Using the unnamed code with PBEsol, we search for the biaxial strain in the (0001) plane that brings the density of Co2Cu4Pt (R3m) to 11.881 g/cm³ within 0.030 g/cm³. The accessible settings are restricted to -3.6, -2.4, -1.2 and 0 %.

Starting at 0 % gives 11.347 g/cm³.

Because stretching a crystal usually lowers its density, a value that is too low points to -1.2 %. It gives 11.522 g/cm³.

The linear estimate is about -3.7 %. Its nearest available setting, -3.6 %, returns 11.879 g/cm³.

This is within tolerance, and the search ends.